I wanted to know at which strain along [0001] under uniaxial stress the mean nearest-neighbour distance of Zr2Hf2C3N (R3m) would come to 2.2857 Å, within 0.0008 Å. This was worked out with PBEsol calculations in VASP. Runs were possible only at the settings 0, +1, +2 and +3 %, so the calculations were limited to these values.

The first setting tried was 0 %, and the result was 2.2799 Å. At this point the value was too low. From physics, stretching a crystal usually moves its atoms apart. Following this, +1 % was run next and gave 2.2835 Å. A linear estimate based on the last two runs gave about +1.6 %. The run at the nearest available setting, +2 %, gave 2.2873 Å. No setting met the tolerance. Neighbouring settings +1 % and +2 % gave results on either side of 2.2857 Å, yet both were too far from it. Of the two, +2 % came closest with 2.2873 Å. Interpolating linearly between them gave an estimate of about +1.6 %.